Strain along [0001] under uniaxial stress as a route to a target mean nearest-neighbour distance in MoGeC2 (P3m1)

At which strain along [0001] under uniaxial stress does the mean nearest-neighbour distance of MoGeC2 (P3m1) reach 1.9992 Å, within 0.0010 Å? Calculations with PBEsol in the unnamed code answer this. Only 0, +1.5, +3 and +4.5 % are possible as settings for the runs.

Starting at 0 %, the calculation gives 1.9766 Å.

The current result is too low, and stretching a crystal usually moves its atoms apart. The search therefore continues with +3 %, which gives 1.9923 Å.

Drawing a straight line through the last two results puts the target near +4.3 %. The next run is at +4.5 %, the nearest setting available, and gives 1.9993 Å.

That lies within the tolerance around the target of 1.9992 Å. The search stops here.